At what biaxial strain in the (001) plane does AlAs (zinc blende) reach a minimum direct gap of 1.789 eV, to within 0.009 eV? Calculations with WC in GPAW can settle this. You can't pick an arbitrary value here. Runs are possible only at -1, -0.5, 0, +0.5 and +1 %.

I started at 0 %, which gives 1.865 eV.

Too high, but a single run doesn't show the trend. A second run at -0.5 % gives 1.886 eV.

The change went the wrong way, so the next setting is +0.5 %, on the other side, giving 1.794 eV.

The result is within the tolerance around the target, which ends the search after three runs.